**Tuning the volume per atom of SiGe2Sn (P-4m2) by strain along [100] under uniaxial stress**

At which strain along [100] under uniaxial stress does SiGe2Sn (P-4m2) have a volume per atom of 24.73 Å³, within 0.02 Å³? This is determined with PET-MAD-S 1.6 calculations in UPET 0.3.1. Runs are possible only at -3, -2, -1 and 0 %.

Run 1 is at 0 %: 24.86 Å³. Stretching a crystal usually gives it more volume. As the value is too high, -1 % is the next setting to try. It gives 24.73 Å³. That meets the target within the tolerance. The search stops here after two runs.